### A target band gap among films that contain tellurium

Calculations with r2SCAN in VASP are used to find which of 13 films that contain tellurium has a band gap of 1.140 eV. Candidates are taken one by one, and a deviation of up to 0.080 eV is accepted. Known values of the mean nearest-neighbour distance, from earlier calculations, are listed for each candidate below.

| candidate | crystal structure | film | mean nearest-neighbour distance (Å) |
|---|---|---|---|
| Cd3TeSeS(100) | Imm2 | 6.5 Å | 2.598 |
| CdHgTeS(11-20) | R3m | 4.4 Å | 2.557 |
| MgZn2Te3(11-20) | P3m1 | 4.4 Å | 2.597 |
| Cd3Te2Se(010) | Imm2 | 13.5 Å | 2.705 |
| ZnHg4Te5(11-20) | R3m | 4.5 Å | 2.710 |
| GeSnTe2(010) | Cm | 8.6 Å | 2.827 |
| GaIn2Te3(100) | C2/m | 6.4 Å | 2.911 |
| ZnTe(110) | zinc blende | 17.5 Å | 2.619 |
| GeSnSb2Te5(010) | Cm | 12.4 Å | 2.812 |
| MgTe2(110) | Pa-3 | 7.4 Å | 2.792 |
| SnPbTeSe(11-20) | R3m | 6.6 Å | 2.798 |
| Ge2BiSbTe5(010) | Cm | 6.1 Å | 2.771 |
| RhTe2(001) | Pa-3 | 6.4 Å | 2.631 |

The search relies on a trend seen in earlier results for films that contain tellurium. Those with a larger mean nearest-neighbour distance mostly have a smaller band gap. First comes ZnHg4Te5(11-20), with a band gap of 1.701 eV. Since the value is too high, MgTe2(110) is chosen next for its larger mean nearest-neighbour distance, 2.792 Å. It gives 1.165 eV. That matches the target of 1.140 eV, so this is the crystal sought. The search stops here.